The objective is a volume per atom of 16.39 Å³ for PdPtGe2 (Pmn2_1), to within 0.04 Å³, by adjusting the pressure. Each run is a PBE calculation in Quantum ESPRESSO 7.5. Calculations are available only at the following settings: 0, 2.5, 5 and 7.5 GPa.

The search begins at 0 GPa, which gives 16.69 Å³. With the result too high, the next setting is chosen on the side indicated by physics: pressure lowers the volume per atom. The run at 2.5 GPa returns 16.40 Å³. The result agrees with the target of 16.39 Å³ within the tolerance, so no further runs are needed.